Selecting one of the crystals that contain germanium by its band gap

The aim of this search is a band gap of 0.564 eV within 0.100 eV among 12 crystals that contain germanium. The band gap of each candidate was calculated individually with HSE06@PBE in GPAW 26.7.0. All calculations used structures that had previously been relaxed with rev-vdW-DF2. For all candidates, the mean atomic mass is known beforehand. The values are listed below.

```
candidate     structure  mean atomic mass (u)
GeBiSbTe4          C2/m                 130.5
GePbO2               Pc                  78.0
GeSe2             I-42d                  76.9
Mg2GeSnO4            Cm                  38.0
Ge7SnTe3Se5          Pm                  87.8
GeO              Pmn2_1                  44.3
CdGe2Cl6          P-3m1                  52.3
ZnGeO2             C2/m                  42.5
GeF2         P2_12_12_1                  36.9
GeBiSbTe4        P2_1/m                 130.5
CdGeO2             Pnma                  54.3
Zn2GeTe3           P3m1                  97.7
```

In earlier results for crystals that contain germanium, the ones whose mean atomic mass is higher mostly have a band gap that is smaller. This trend, which I apply only within crystals that contain germanium, guided the choice. For the first candidate, Mg2GeSnO4, the calculation gives 1.921 eV. To bring the result down, I turned to GeSe2, which has a higher mean atomic mass of 76.9 u. Its result is 2.037 eV. The result of GeSe2 departs from the expected trend and moves away from the target, so more than the mean atomic mass is involved. The search went on. Since the result exceeds the target, the next candidate has a higher mean atomic mass. I took GeBiSbTe4 (C2/m) (130.5 u) and obtained 0.604 eV. The search therefore ends here, with this crystal as the one sought.